For Mo4Se7S (Pm), we are looking for the biaxial strain in the (001) plane that gives an in-plane stress of 1.61 GPa within 0.30 GPa. Each run is a rev-vdW-DF2 calculation in VASP. We can carry out the calculations at -1.5, -0.75, +0.75 and +1.5 %, and at no other settings.

First up is the run at -0.75 %, which gives -1.69 GPa.
Our current value is too low, and more stretching needs more tensile stress. That tells us which side to search, so the next setting was +0.75 %, giving 1.60 GPa.
The target is reached at +0.75 %, with a result of 1.60 GPa. In all, the search needed two runs.